Crystals that contain tellurium screened for a given band gap

This search went through 15 crystals that contain tellurium to find one with a band gap of 1.45 eV, within 0.10 eV, with the band gap obtained for each candidate in turn from G0W0@r2SCAN calculations in VASP. Before these calculations, the structures were relaxed with HSE06.

Before the search, the mean atomic mass of every candidate was already known. The values are listed here.

```
candidate,structure,mean atomic mass (u)
Mg5TeSe4,I4/m,56.50
Cd4Te2SeS,Cm,101.98
AlCuTe2,Ama2,86.43
Ca5TeSe4,I4/m,64.39
GePb3Te4,R3m,150.58
Mg4Te3S,Cm,64.01
Mg2TeS,Cm,52.07
ZnTe,P6_422,96.49
Mg4TeS3,Cm,40.12
ZnTe,P6_3mc,96.49
GePbTe2,Pm,133.76
Ba5TeSe4,I4/m,113.01
MgTe,wurtzite,75.95
PbTe,rock salt,167.40
AlCuTe2,Pmn2_1,86.43
```

Among crystals that contain tellurium, earlier results indicated that the band gap was mostly smaller where the mean atomic mass was higher. The search was guided by this.

Mg4Te3S was taken first, and its band gap came out at 3.35 eV. Since the value was too high, the next candidate had a higher mean atomic mass. This was Cd4Te2SeS, with a mean atomic mass of 101.98 u, and it gave 1.41 eV. That result matched 1.45 eV within the tolerance, so the search stopped after two runs.